# Biaxial strain in the (0001) plane as a means of setting the band gap of BN (P6_3/mmc)

Calculations with LDA in Elk 10.4.9 are used to locate the biaxial strain in the (0001) plane at which the band gap of BN (P6_3/mmc) reaches 3.530 eV to within 0.009 eV. The crystal structures had been relaxed with rev-vdW-DF2 before these calculations. Runs are limited to -2.25, -1.5, -0.75 and 0 %, and no intermediate settings are available.

A first calculation is made at 0 % and gives 3.356 eV.

At the extreme setting used first, the value was too low. Settings on one side are therefore the only ones left, and -0.75 % was tried next. It gave 3.416 eV.

From the last two runs, a linear estimate puts the target at roughly -2.17 %. The run at -2.25 %, the nearest available setting, gives 3.532 eV.

The result is within the tolerance of the target value, so no further runs are needed.

For reference, every run discussed so far is summarised below, in the order in which it was made.

| strain (%) | band gap (eV) |
|---|---|
| 0 | 3.356 |
| -0.75 | 3.416 |
| -2.25 | 3.532 |